Dependence of the band gap of MgZn2O3 (P6_3mc) on pressure

At which pressure does the band gap of MgZn2O3 (P6_3mc) come to 1.97 eV, within 0.01 eV? This is determined from r2SCAN calculations carried out in GPAW 26.7.0. Only the settings 0, 3, 6 and 12 GPa are accessible to the calculations.

The first run, at 0 GPa, gives 1.89 eV. The search began at an extreme of the available settings. The value obtained there was too low, which leaves only settings on one side. Of these, 3 GPa is taken next and gives 1.93 eV. A straight line through the last two runs reaches the target at about 6.0 GPa. The nearest available setting, 6 GPa, gives 1.97 eV. The result is within the tolerance, so the search is complete after three runs.